The task is to find the biaxial strain in the (10-10) plane at which ScGaInN3 (P3m1) has a density of 6.867 g/cm³, to within 0.010 g/cm³. Calculations with PET-OMAD-S, run in UPET, are used for this. For this question, the available settings are -2.4, -1.6, -0.8 and 0 % only.

We begin at 0 %, which yields 6.807 g/cm³.

So far the value is too low. It is known that stretching a crystal usually lowers its density. The search therefore moves to −0.8 %, with the result 6.872 g/cm³. Since this value is within the tolerance, no further run is needed. In total, the search took two runs.